The question is at which share of Te replaced by S the longitudinal speed of sound of HgTe (zinc blende) reaches 3.245 km/s, within 0.020 km/s. We answer it with r2SCAN calculations in the unnamed plane-wave code. The settings we can actually compute are 0, 50, 75 and 100 %, and no others.

We start at 50 % and get 2.776 km/s.

This is below the target, and one run is not enough to know which way to move. At 100 % the result is 3.234 km/s.

This is close enough to 3.245 km/s, within the tolerance. The search ends after two runs.